### A crystal with the wanted change in volume per atom among point defects in crystals that contain bismuth

We search 12 point defects in crystals that contain bismuth for one with a change in volume per atom of 1.6 %, give or take 0.1 %, running PBE+D3(BJ) in VASP for one candidate at a time. The table lists the distance to the site's neighbours of every candidate, taken from earlier calculations.

```
candidate	crystal structure	defect	mean distance to neighbours (Å)
BiSbTe2	P3m1	Se-doped, cell of 36 atoms	2.8551
BiSb5Te6	P3m1	Si-doped, cell of 36 atoms	2.9262
Bi3SbTe6	Cm	Pb-doped, cell of 30 atoms	3.1978
Bi2Sb2Se3S3	Pm	16.7% P	2.6703
BiSb3Te4S2	Cm	Pb-doped, cell of 30 atoms	2.9499
BiSbSe3	Pnma	25% Sn	2.9894
BiAsTe2Se	R3m	14.3% P	2.8160
TaBiS4	P-6m2	Sn-doped, cell of 24 atoms	2.5804
BiSb3Te6	R3m	Cd-doped, cell of 30 atoms	3.0490
BiSBr	Pnma	Cd-doped, cell of 24 atoms	2.7587
Bi3Te2Se	P3m1	Br-doped, cell of 36 atoms	3.0978
BiSbBr6	R3	Si-doped, cell of 32 atoms	2.5764
```

Among point defects in crystals that contain bismuth, a larger distance to the site's neighbours mostly goes with a larger change in volume per atom, according to earlier results. The search uses this to pick candidates.

1. The calculation for Bi2Sb2Se3S3 with 16.7% P, our first pick, gives -1.1 %.
2. The result lies below the target. Next is Br-doped Bi3Te2Se, whose distance to the site's neighbours is larger (3.0978 Å), and it yields 1.6 %.

This is the crystal we want, and the search ends.